Picking from crystals that contain aluminium by volume per atom

The aim is a crystal with a volume per atom of 13.477 Å³, within 0.700 Å³, chosen from 12 crystals that contain aluminium. Candidates are calculated one by one with r2SCAN in VASP.

What I have to start with is the mean atomic mass of each candidate, listed below.

| candidate | structure | mean atomic mass (u) |
|---|---|---|
| VMnAlB2 | C2/m | 30.90 |
| Lu2ScAlO6 | I4/m | 51.79 |
| Al3In2Sb2P3 | Cm | 64.70 |
| AlGaCdS4 | I-4 | 48.19 |
| VMn3Al2B4 | Cm | 31.30 |
| Ti2AlNiCu12 | Fmm2 | 59.00 |
| Al3SbAsP | Pmm2 | 51.43 |
| TiAl2CoNi2 | Amm2 | 46.36 |
| Al3Ni | Cmmm | 34.91 |
| Al2AsP | Ima2 | 39.96 |
| AlCd2AgSe4 | Amm2 | 84.44 |
| LaYAl2O6 | P4/mmm | 37.78 |

For crystals that contain aluminium, I know from earlier results that the volume per atom mostly rises with the mean atomic mass. Where I need a larger volume per atom, I pick a candidate whose mean atomic mass is higher. To begin, I calculate VMnAlB2 and obtain a volume per atom of 9.449 Å³. The result is too low. The next candidate should have a higher mean atomic mass, so I take Al2AsP, with 39.96 u, and obtain 21.634 Å³. From a linear estimate based on the last two results, the target should lie near a mean atomic mass of 33.89 u. The closest remaining candidate is Al3Ni (34.91 u). It gives 13.801 Å³. That meets the target 13.477 Å³ within the tolerance, so the search ends with this crystal.